Exercise: at which biaxial strain in the (0001) plane does the mean nearest-neighbour distance of AlGa2InO6 (R3) reach 1.935 Å, within 0.002 Å? Calculations with MACE-MPA-0 in MACE answer this. The search is restricted to -4.5, -3, -1.5 and 0 %, since no other settings can be run.

Run 1, at 0 %, gives 1.950 Å. With the value too high and given that stretching a crystal usually moves its atoms apart, the search moves to −1.5 %. Result: 1.934 Å. This is within the tolerance, and the search stops here, after two runs.